Which crystal fits? A target minimum direct gap among crystals that contain titanium

Which of 11 crystals that contain titanium has a minimum direct gap of 3.232 eV, within 0.060 eV? We calculate the minimum direct gap for one candidate at a time. Each run uses PBEsol in the unnamed code. Earlier calculations give the mean nearest-neighbour distance of every candidate. These values are listed below.

```
candidate    structure  mean nearest-neighbour distance (Å)
CaZrTiPbO6        Pmm2                               2.0143
ZrTi3O8             Pm                               1.8539
Li4TiCO6            C2                               1.6600
BaTi2PbO6       P4/mmm                               2.1290
Sr2HfTiO6         Pmm2                               2.0781
TiSnO4          I4_1md                               1.9645
ZrTi3O8           Pmm2                               1.8821
Cs2TiBr3Cl3        R3m                               2.6931
Ti2Pb3O7        I4/mmm                               2.1192
BaTi2SnO6       P4/mmm                               2.1209
TiO2              Pa-3                               1.9786
```

Earlier data on crystals that contain titanium help here. In these, the minimum direct gap is mostly smaller where the mean nearest-neighbour distance is larger. This tells us which candidate to try. CaZrTiPbO6 is calculated first. Its minimum direct gap is 3.004 eV. This is too low. So we pick a crystal with a smaller mean nearest-neighbour distance: TiSnO4, with 1.9645 Å. It gives 1.696 eV. The result for TiSnO4 moved away from the target. This goes against the rule of thumb. So the mean nearest-neighbour distance is not all that counts. We continue the search. We are below the target. Next is Li4TiCO6, with a smaller mean nearest-neighbour distance of 1.6600 Å. Its result is 4.208 eV. The last two results give a linear estimate. The target should lie at a mean nearest-neighbour distance of about 1.7783 Å. Among those left, ZrTi3O8 (Pm) is closest at 1.8539 Å. It yields 3.192 eV. The tolerance is met. We have found the crystal we were looking for.